Task: find the biaxial strain in the (0001) plane at which Zn2CdSeS2 (P3m1) has a band gap of 1.50 eV, give or take 0.01 eV. Each run uses HSE06@PBE in GPAW 26.7.0. Structural relaxation was done first, with PBEsol, not with the method used for the values here. Bear in mind that the runs are limited to -2.4, -1.2, 0, +1.2 and +2.4 %.

We start at 0 %. The result is 1.63 eV.

That is too high. One run cannot show which way to go, so we try a second setting, at −2.4 %. It gives 1.50 eV. This is within the tolerance, so the search ends.